This entry records a search for the share of S replaced by Te at which W2MoSe3S3 (single layer) has a band gap of 1.946 eV, to within 0.020 eV. All runs use HSE06 in VASP. The crystal structures were relaxed beforehand with PBE. The accessible settings are limited to 0, 33.3, 66.7 and 100 %, and the answer is therefore confined to these values.

The series began at 100 %, with a result of 1.767 eV. Because the first run was made at the extreme setting and its result was too low, the search can proceed in one direction only. The run at 33.3 % followed and gave 1.991 eV. With the target between the values at 33.3 % and 100 %, the intermediate setting 66.7 % was tried. It gave 1.902 eV. The target of 1.946 eV is bracketed by the results for 33.3 % and 66.7 %, which are neighbours among the available settings. Both miss the tolerance, so no setting is accepted. The result for 66.7 % is the closest, at 1.902 eV. By linear interpolation the target would be reached at about 50 %.

A complete record of the runs, arranged in the order in which they were performed, is given below.

```
share replaced (%)  band gap (eV)
100                         1.767
33.3                        1.991
66.7                        1.902
```